Goal for SiC (wurtzite): find the biaxial strain in the (11-20) plane that gives a maximum zone-centre phonon frequency without LO shift of 829 cm⁻¹, to within 4 cm⁻¹. Runs are done in VASP at the PBEsol level. The available settings are -2, -1, 0, +1 and +2 %, and no others can be run.

At -2 % the result is 867 cm⁻¹. Too high on the first run, which already used an extreme setting. The remaining choices all lie on one side. Trying 0 %: 826 cm⁻¹. That is within the tolerance of the target, so the search stops here. Interpolation between the runs puts exactly 829 cm⁻¹ at about -0.15 %.